## Adjusting biaxial strain in the (11-20) plane to reach a target density for Al4C3 (R-3m)

PBE calculations in VASP 6.6.1 are used to find the biaxial strain in the (11-20) plane at which Al4C3 (R-3m) has a density of 2.933 g/cm³, to within 0.008 g/cm³. Only the settings 0, +1.2, +2.4 and +3.6 % are open for runs.

At +2.4 % the calculation gives 2.827 g/cm³. The last result is too low, and stretching a crystal usually lowers its density. The next run therefore uses +1.2 % and gives 2.879 g/cm³. A straight line through the last two runs reaches the target at about 0.0 %. Nearest available setting: 0 %, giving 2.931 g/cm³. This meets the target within the tolerance, and no further runs are needed.

The full set of runs follows, in order of execution.

```
strain (%)  density (g/cm³)
2.4                   2.827
1.2                   2.879
0                     2.931
```